## Finding the thickness of a film with (10-10) faces for a set density of states near the Fermi level in CoAg (R-3m)

This entry finds the thickness of a film with (10-10) faces at which the density of states near the Fermi level of CoAg (R-3m) reaches 1.131 states/eV per atom, within 0.020 states/eV per atom. Calculations with BLYP in SIESTA supply each value. The geometries rest on a prior relaxation with PBEsol, a different method from the one used for the values. Only the settings 3.9, 4.6, 5.4 and 6.2 Å are available for this search.

At 4.6 Å, the first calculation gives 1.409 states/eV per atom.

The value is too high, and a single run gives no direction, so the next run uses 5.4 Å. It yields 1.178 states/eV per atom.

The last step moved the right way but not far enough, so the next run goes further, to 6.2 Å. It gives 1.128 states/eV per atom.

With this result inside the tolerance, the search concludes after three runs.

The runs above are summarized in the next table, in the order in which they took place.

```
thickness (Å)  DOS within 0.2 eV of the Fermi level (states/eV per atom)
4.6                                                                1.409
5.4                                                                1.178
6.2                                                                1.128
```